This search looks for the pressure that brings the lattice parameter c of K2TaNbO6 (P4/mmm) to 7.90 Å within 0.01 Å. All runs use MACE-MPA-0 in MACE 0.3.16. Runs are possible at 0, 5, 10 and 15 GPa only, so the answer has to be one of these settings.

The search begins at 0 GPa, with a result of 8.08 Å.
With the value too high, the choice of the next setting follows from the fact that pressure usually shortens the lattice parameters. It is 5 GPa, with a result of 8.01 Å.
According to a straight line through the two latest runs, the target should be met near 12.9 GPa. The nearest setting, 15 GPa, gives 7.88 Å.
Since the results at 5 GPa and 15 GPa bracket the target, 10 GPa is tried next and gives 7.94 Å.
Since the target of 7.90 Å falls between the results for 10 GPa and 15 GPa, and no setting lies between these two, no run can meet the tolerance. Setting 15 GPa gives the closest value, 7.88 Å. Interpolating linearly, the target would be reached at about 13.3 GPa.

For reference, each run described above appears in the following table, in order of execution.

\begin{tabular}{lr}
\hline
pressure (GPa) & c (Å) \\
\hline
0 & 8.08 \\
5 & 8.01 \\
15 & 7.88 \\
10 & 7.94 \\
\hline
\end{tabular}